This section searches for the thickness of a film with (110) faces at which GaAs (zinc blende) has a minimum direct gap of 0.98 eV, within 0.04 eV. The runs use SCAN in VASP. These calculations start from structures that had already been relaxed with r2SCAN. The data set covers 4, 10, 16 and 22 Å and no intermediate settings.

The first run, at 4 Å, gives 2.01 eV. A first run at the edge of the range gave a value that was too high. Because settings remain on one side only, 10 Å is tried next. It gives 1.25 eV.

Since the direction was right but the step too small, 16 Å comes next, with 1.09 eV. The last step went the right way but not far enough, so the next run goes further, to 22 Å. It gives 0.99 eV. With the target of 0.98 eV met within the tolerance, the search ends.